The question is which of 14 crystals of three elements reaches a minimum direct gap of 3.3 eV, within 0.1 eV. I compute the candidates one by one with WC in Quantum ESPRESSO. The crystal structures had been relaxed with r2SCAN before these calculations. I already have the mean atomic mass for every candidate, as listed here.

```
candidate          mean atomic mass (u)
SrSi6N8 (Imm2)                     24.5
V2ZnO6 (C2/m)                      29.3
CsPbBr3 (Pnma)                    116.0
ZnGeO3 (R-3)                       37.2
Na3BrCl2 (I4/mmm)                  36.6
ScAlN2 (Cm)                        25.0
Sc2Ti2O7 (C2/m)                    27.1
GaIn4P5 (I-4)                      68.4
AlBAs2 (P3m1)                      46.9
GaAlP2 (P3m1)                      39.7
Cd2HgS3 (P3m1)                     86.9
Ca3SiSe (Imma)                     45.5
Zn4CdS5 (R3m)                      53.4
CaMoO4 (I4_1/a)                    33.3
```

In earlier results for crystals of three elements, the minimum direct gap mostly falls as the mean atomic mass rises, so a higher mean atomic mass points to a smaller minimum direct gap. I picked candidates on that basis. The first candidate is SrSi6N8, with a minimum direct gap of 3.6 eV. To bring the value down, I pick Sc2Ti2O7, with a higher mean atomic mass (27.1 u), and get 3.9 eV. Contrary to the rule of thumb, Sc2Ti2O7 took the value further from the target. The mean atomic mass clearly does not decide everything, and I go on. Since the value is above the target, I choose ZnGeO3, whose mean atomic mass is higher at 37.2 u. Its result is 2.6 eV. A linear estimate from the last two results points to a mean atomic mass near 31.8 u. The closest remaining candidate is CaMoO4, at 33.3 u, which gives 3.4 eV. This crystal meets the target of 3.3 eV, which ends the search.